**A crystal with a target minimum direct gap from a set of crystals that contain gallium**

The aim is to find which of 14 crystals that contain gallium has a minimum direct gap of 1.731 eV, within 0.100 eV. The minimum direct gap is calculated with LDA in GPAW 26.7.0, one candidate at a time. Each candidate's volume per atom, as obtained in earlier calculations, is given in the table.

```
candidate  structure  volume per atom (Å³)
GaInSe2       P6_3mc                25.633
GaAl3As4       P-4m2                22.371
GaBS2          P-6m2                16.514
ScAlGa2S6         R3                18.093
GaInSe2        P-3m1                25.581
ZnAlGaS4         I-4                19.750
AlGaInP3        P3m1                21.533
GaBP2          P-6m2                19.934
Ba2TaGaO6      Fm-3m                12.725
GaB2SbAs2       P3m1                17.583
GaCuTe2        I-42d                25.826
GaCuO2          R-3m                10.781
AlGaIn2N4      P-42m                12.767
ScAlGa2N4      P-42m                11.730
```

In crystals that contain gallium, earlier results link a larger volume per atom mostly to a smaller minimum direct gap. This trend guides which candidate comes next.

AlGaIn2N4 comes first and gives 0.950 eV. Too low, so we move to a smaller volume per atom: GaCuO2, with 10.781 Å³, gives 1.755 eV. This is within tolerance of the target, 1.731 eV, so this crystal is the one sought. The search took two runs.